### Screening crystals with the Heusler structure that contain palladium by maximum zone-centre phonon frequency without LO shift

The task: among 11 crystals with the Heusler structure that contain palladium, find one with a maximum zone-centre phonon frequency without LO shift of 331.4 cm⁻¹, within 6.0 cm⁻¹. Each candidate is calculated in turn with r2SCAN in GPAW. From earlier calculations, we already have the mean nearest-neighbour distance for each candidate:

| candidate | mean nearest-neighbour distance (Å) |
|---|---|
| LiAl2Pd | 2.63 |
| LiIn2Pd | 2.84 |
| Al2CdPd | 2.76 |
| LiGaPd2 | 2.60 |
| LiCdPd2 | 2.72 |
| LiPd2Sn | 2.73 |
| Li2CdPd | 2.69 |
| LiPd2Ge | 2.61 |
| LiGa2Pd | 2.65 |
| LiPd2As | 2.64 |
| LiPdSn2 | 2.92 |

A rule from earlier results applies to crystals with the Heusler structure that contain palladium. Those with a larger mean nearest-neighbour distance mostly have a lower maximum zone-centre phonon frequency without LO shift. So the mean nearest-neighbour distance guides the choice.

1. For LiAl2Pd, the first candidate, the calculation gives 442.2 cm⁻¹.
2. That is too high. So a crystal with a larger mean nearest-neighbour distance comes next: Al2CdPd, whose mean nearest-neighbour distance is 2.76 Å. It gives 213.6 cm⁻¹.
3. By a straight line through the last two points, the target needs a mean nearest-neighbour distance near 2.69 Å. Li2CdPd is closest, at 2.69 Å, and gives 400.1 cm⁻¹.
4. A straight line through the last two results puts the target at a mean nearest-neighbour distance of about 2.72 Å. Of those left, LiCdPd2 comes nearest, at 2.72 Å. It gives 328.7 cm⁻¹.

Close enough. This is the crystal with a result near 331.4 cm⁻¹, and no more candidates are needed.